The aim is a density of 5.35 g/cm³ (within 0.30 g/cm³) among 11 crystals of space group C2/m. PET-OMat-S calculations in UPET treat one candidate at a time. Below, the candidates are listed with their known mean atomic mass.

| candidate | mean atomic mass (u) |
|---|---|
| TiSn3Se4S4 | 71 |
| CoNi2Cu | 60 |
| ZrHf4TiN6 | 78 |
| Ti7C2N5 | 31 |
| Cu3Ru | 73 |
| NaCu3Ru2S6 | 51 |
| MnFeCo2 | 57 |
| La2V2O9 | 40 |
| Ni5S8 | 42 |
| Pt4SiGe | 147 |
| TaV2CrC4 | 48 |

The choice of candidates relies on a trend from earlier results for crystals of space group C2/m: a higher mean atomic mass mostly goes with a higher density. Starting with ZrHf4TiN6 yields 11.32 g/cm³. A lower mean atomic mass is needed, and Ti7C2N5 (31 u) is calculated next, returning 5.20 g/cm³. The result matches the target of 5.35 g/cm³, so this crystal is the one sought.